**A target mean nearest-neighbour distance: choosing among crystals of space group I4/mmm**

To find which of 14 crystals of space group I4/mmm has a mean nearest-neighbour distance of 2.0753 Å, within 0.0200 Å, we run r2SCAN calculations in VASP on one candidate at a time.

Each candidate's mean atomic mass is already available:

```
candidate,mean atomic mass (u)
ZnBi2,161
Na2HgS2,62
BaCu2O2,59
Pd2Si,80
La2BiO2,104
Sr3V2O7,40
SrFe2As2,70
CaGe2,62
Y2ScInN4,49
Ti3Ru4,78
Ta2O5,63
Cu8Ru,68
LuAl8Cu4,50
HfNb3N4,64
```

Among crystals of space group I4/mmm, a higher mean atomic mass mostly goes with a larger mean nearest-neighbour distance, according to earlier results. This helps us choose. First comes Na2HgS2: 2.5349 Å. This lies above the target. A crystal with a lower mean atomic mass comes next, namely Sr3V2O7 (40 u), and the result is 2.0849 Å. This is the crystal we were looking for.